Sought: the biaxial strain in the (0001) plane that gives NiAs (NiAs type) a density of 7.85 g/cm³ ± 0.01 g/cm³. Method: MACE-MPA-0. Program: MACE 0.3.16. Calculations are available only at -3, -2, -1 and 0 %.

The search begins at 0 % with a result of 7.59 g/cm³. The result is too low. The next setting, -2 %, was taken on the side indicated by the fact that stretching a crystal usually lowers its density. It gave 7.77 g/cm³.

The straight line through the previous two results meets the target at roughly -2.9 %, so the next run is at -3 %, the closest setting available. It gives 7.84 g/cm³. This satisfies the tolerance for the target value 7.85 g/cm³, and the search ends after three runs.